Picking a crystal from crystals that contain bismuth by its longitudinal speed of sound

Calculations with PET-OMat-S in UPET, one candidate at a time, are used to find which of 14 crystals that contain bismuth has a longitudinal speed of sound of 2.60 km/s, allowing 0.10 km/s.

Earlier calculations already provide the mean nearest-neighbour distance of each candidate, listed in the table below.

| candidate | mean nearest-neighbour distance (Å) |
|---|---|
| K5Sr2Bi3 (I4/mmm) | 3.6410 |
| La4BiSb3 (Pm-3m) | 3.2891 |
| TiRuBi2O6 (R-3) | 2.0814 |
| Ga4BiSbAs2 (Pmm2) | 2.5824 |
| SrMnBiAs (I4/mmm) | 2.9287 |
| AlRuBi2O6 (R-3) | 2.0416 |
| BaCaLi2Bi2 (P-3m1) | 3.0906 |
| LiCeBi (half-Heusler) | 2.9790 |
| Zr6GeBi2 (P-62m) | 2.8758 |
| Cd2Ge2BiAs2P (C2) | 2.5083 |
| In2Ni3Bi2 (C2/m) | 2.6380 |
| Sr2GaBiO6 (Fm-3m) | 2.1812 |
| In12Bi2SbAs3P6 (P1) | 2.6373 |
| Ba2VBiO6 (I4/m) | 2.1491 |

Earlier results for crystals that contain bismuth offer a useful guide: among them, a larger mean nearest-neighbour distance mostly goes with a lower longitudinal speed of sound. That pattern shapes the choice of which candidate to try.

First in line is Ba2VBiO6, with a calculated longitudinal speed of sound of 5.15 km/s. Being too high, the result points towards a larger mean nearest-neighbour distance, so La4BiSb3 is tried next. Its mean nearest-neighbour distance is 3.2891 Å, and it yields 3.50 km/s. That is too high, so the next candidate should have a larger mean nearest-neighbour distance: K5Sr2Bi3, with 3.6410 Å. It gives 2.63 km/s. This result is close enough to the target of 2.60 km/s, which makes this crystal the one sought.